The question was which of these 8 crystals that contain chlorine reaches a transverse speed of sound of 2.8 km/s, give or take 0.1 km/s. I worked through them one by one with PBEsol in VASP. These are the candidates, each with its known mean atomic mass:

| candidate | mean atomic mass (u) |
|---|---|
| CsPbBrCl2 (P4/mmm) | 98.18 |
| CsRb3Cl4 (Pm-3m) | 66.39 |
| KNa3Cl4 (Pm-3m) | 31.23 |
| Sn2SbCl (P-6m2) | 98.66 |
| RbICl2 (R-3m) | 70.82 |
| KSr2AsCl2 (P-6m2) | 60.03 |
| Ba3SrCl8 (Pm-3m) | 65.27 |
| Mg3H2Cl4 (I4/mmm) | 24.08 |

From what we already know about crystals that contain chlorine, a lower transverse speed of sound usually comes with a higher mean atomic mass. That guided the next pick. First up was KNa3Cl4, at 2.5 km/s. As the last result was too low, the search moved to a lower mean atomic mass and took Mg3H2Cl4 (24.08 u), giving 2.8 km/s. So this is the crystal I was looking for, and I stopped after two runs.